Here the question is at what biaxial strain in the (100) plane the volume per atom of Hf3Ni2Si3 (Cmcm) comes to 15.445 Å³ within 0.030 Å³, and it is answered by PBEsol calculations run in VASP. At 0, +1.2, +2.4 and +3.6 %, and at no other setting, runs could be performed.

The search begins at 0 %, where the result is 14.854 Å³. It is known that stretching a crystal usually gives it more volume. With the current value too low, +2.4 % is chosen next and yields 15.260 Å³. Next, +3.6 % is chosen as the available setting nearest to +3.5 %, where a straight line through the last two results meets the target. It gives 15.462 Å³. This lies within the tolerance, so the search ends here.